Using VASP 6.6.1 with G0W0@PBE, several runs were made to find the biaxial strain in the (11-20) plane at which GaN (wurtzite) has a band gap of 3.23 eV, allowing a difference of 0.02 eV. For the relaxation of the crystal structures, PBEsol was used, a different method from the one behind these values. No settings other than -3.6, -2.4, -1.2 and 0 % can be used in the calculations.

The value at -3.6 %, the first setting tried, is 3.36 eV. Since the first result was too high and it came from the setting at the very end of the range, the search had to move in the only direction left. This led to -2.4 %, which gave 3.28 eV. The last two results suggest, using a straight line, that the target lies at about -1.7 %. The run at -1.2 %, the nearest available setting, gives 3.17 eV. No setting gives a result within the tolerance. The settings -2.4 % and -1.2 % are next to each other, and the target of 3.23 eV falls between their results. Of the two, -2.4 % comes closest with 3.28 eV, and a linear interpolation places the target at roughly -1.9 %.